The question in this part is which of 12 crystals that contain titanium has an elastic constant C33 of 189.5 GPa, within 10.0 GPa, where the elastic constant C33 is calculated for one candidate at a time with SevenNet-0 in SevenNet 0.13.0. For each of the candidates, the volume per atom had already been calculated previously, and the values are listed below.

| candidate | structure | volume per atom (Å³) |
|---|---|---|
| ZrTiMoN3 | I4mm | 10.744 |
| TiNb3Ru4 | P4/mmm | 15.800 |
| Hf2Ti2TaN5 | R3m | 10.683 |
| BaTiO2 | R3m | 18.537 |
| Ti4TeSe3 | P-6m2 | 18.167 |
| TiNbC2 | P4/mmm | 10.883 |
| TiCo2Ag | P-6m2 | 14.001 |
| Ti6C5N | P-3m1 | 10.095 |
| HfTi2MoN4 | P4mm | 10.296 |
| TiAlCoIr | P4mm | 13.423 |
| HfTi2N3 | I4/mmm | 10.441 |
| TiFeCoNi | P4mm | 12.271 |

Since earlier results for crystals that contain titanium show that a larger volume per atom generally comes with a lower elastic constant C33, this was used as a guide in the search. The search begins with TiAlCoIr, for which the calculation gives 247.0 GPa. Because the last result is too high, TiCo2Ag was taken next, as its volume per atom of 14.001 Å³ is larger, and the calculation gives 231.8 GPa. According to a straight line through the last two results, a volume per atom of about 15.610 Å³ should meet the target. The closest of the remaining crystals is TiNb3Ru4, with 15.800 Å³, which gives 261.5 GPa. Contrary to the rule of thumb, the result for TiNb3Ru4 went away from the target, showing that the volume per atom is not all that counts, and so the search carries on. Since the result is too high, I chose a crystal with a larger volume per atom next, namely Ti4TeSe3 (18.167 Å³), and it gives 191.3 GPa. That is within the tolerance, which identifies this crystal as the one being searched for.